Searching crystals that contain tungsten for a target formation energy

The task is to find which of 13 crystals that contain tungsten has a formation energy of -0.928 eV/atom, to within 0.020 eV/atom. We work through the candidates one by one. The calculations use PBE+D3(BJ) in the unnamed code. For each candidate, the volume per atom is already known from earlier calculations. The table shows these values.

\begin{tabular}{lrr}
\hline
candidate & structure & volume per atom (Å³) \\
\hline
Ta2W2Te3S5 & Cm & 20.39 \\
VWS4 & P-3m1 & 16.95 \\
W2Se3S & Cm & 19.32 \\
VW2Se2S4 & Cm & 17.87 \\
WMo3S8 & P-6m2 & 17.34 \\
WMoSe4 & Pmmn & 19.80 \\
HfWMo2Se3S5 & Pm & 19.13 \\
W3MoS4O4 & Cm & 14.70 \\
TaWS4 & P-6m2 & 18.10 \\
WMo2Te3Se3 & Cm & 21.84 \\
WMoSe4 & P-3m1 & 19.79 \\
NbW3S8 & Cmcm & 17.63 \\
TaWS4 & Cm & 17.90 \\
\hline
\end{tabular}

Earlier results for crystals that contain tungsten show a trend. Those with a larger volume per atom mostly have a higher formation energy. I used this to choose the next candidate.

Our first candidate is NbW3S8, with a calculated formation energy of -1.014 eV/atom. The result is below the target. The next candidate should have a larger volume per atom. We choose TaWS4 (P-6m2), at 18.10 Å³. It gives -1.058 eV/atom. For TaWS4 (P-6m2), the result went the wrong way. The rule of thumb does not hold here. The volume per atom alone does not decide the result. The search goes on. Since the result is too low, we look for a larger volume per atom. W2Se3S has 19.32 Å³. Its result is -0.658 eV/atom. That value is too high. We move to a smaller volume per atom and take HfWMo2Se3S5, whose volume per atom is 19.13 Å³. The result is -0.928 eV/atom. The target is met by HfWMo2Se3S5, at -0.928 eV/atom. In total we made four runs.